The task is to identify which of 11 crystals that contain germanium has an estimated Vickers hardness of 7.0 GPa, within 0.8 GPa. The estimated Vickers hardness is calculated with PET-OMAD-S in UPET 0.3.1, one candidate at a time. Values of the mean nearest-neighbour distance from earlier calculations are listed below for all candidates.

```
candidate          mean nearest-neighbour distance (Å)
GeSiC2 (P-4m2)                                    1.92
Si2Ge3SnN8 (R-3m)                                 1.87
SiGe3Sn2 (Cm)                                     2.49
Si4GeCN8 (R3m)                                    1.68
GeSn (P2_1)                                       2.59
Si5Ge4Sn3 (P3m1)                                  2.46
SiGe3Sn2N8 (R-3m)                                 1.97
Si4Ge3Sn (P-43m)                                  2.43
Si2Ge3C (Cm)                                      2.12
Si3GeSn2 (P3m1)                                   2.48
Ge3N4 (P6_3/m)                                    1.84
```

Among crystals that contain germanium, a larger mean nearest-neighbour distance has in earlier results mostly gone with a lower estimated Vickers hardness, and the selection is guided accordingly.

Ge3N4 is calculated first. Its estimated Vickers hardness is 11.8 GPa.

Since the result is too high, the search moves to a larger mean nearest-neighbour distance. The candidate SiGe3Sn2N8, whose mean nearest-neighbour distance is 1.97 Å, gives 21.0 GPa.

With SiGe3Sn2N8, the result moves in the opposite direction to that suggested by the rule of thumb. The mean nearest-neighbour distance is clearly not all that counts, and the search continues with the remaining candidates. As the result exceeds the target, the next candidate should have a larger mean nearest-neighbour distance. SiGe3Sn2, at 2.49 Å, is chosen and yields 4.4 GPa.

A straight line through the last two results puts the target at a mean nearest-neighbour distance of about 2.41 Å. Of the remaining candidates, Si4Ge3Sn comes closest, at 2.43 Å, and gives 6.3 GPa.

Accordingly, this is the crystal sought, and the search is concluded.